Calculations with PBE in VASP are used to find the biaxial strain in the (001) plane at which the density of Nb3Co12Mo (P4/mmm) equals 9.378 g/cm³ to within 0.020 g/cm³. Runs can only be made at the following settings: -1, 0, +1 and +2 %.

Run 1 at 0 %: 9.486 g/cm³. The result so far is too high, and stretching a crystal usually lowers its density. On that basis the search continues with +1 %, which returns 9.383 g/cm³. That meets the target of 9.378 g/cm³ within the set tolerance, so no further runs are needed.